**GaIn3O6 (R3) and biaxial strain in the (0001) plane: a step-by-step search for a wanted band gap**

In this example we want to find the biaxial strain in the (0001) plane at which the band gap of GaIn3O6 (R3) comes to 1.141 eV, within 0.010 eV. We answer this with calculations using PBE in VASP. Only -3, -2, -1 and 0 % are available as settings for the runs, and any answer must be chosen from among them.

Our first calculation, at -2 %, yields 1.292 eV. So far the result is too high. With only one point we do not know which way the setting should move, so a second run at -3 % follows, giving 1.340 eV. Moving that way took us further from the target, so we try -1 % on the other side instead and get 1.223 eV. A linear estimate from the last two runs points to roughly +0.4 %. The nearest setting we can use is 0 %, which gives 1.135 eV. That result is close enough to the target, 1.141 eV, and the search ends after four runs.